ReO3 (ReO3 type): mean nearest-neighbour distance as controlled by pressure

Target: a mean nearest-neighbour distance of 1.8461 Å ± 0.0020 Å for ReO3 (ReO3 type). The setting varied is pressure, and each run is a PBEsol calculation in CP2K 2026.2. The available settings are limited to 0, 5, 10, 15 and 20 GPa.

Starting at 0 GPa, the value obtained is 1.8691 Å.

It is known that pressure usually brings the atoms closer together. As the value at this point was too high, 10 GPa was chosen next and returned 1.8471 Å.

This meets the target within the tolerance, and the search finished after two runs.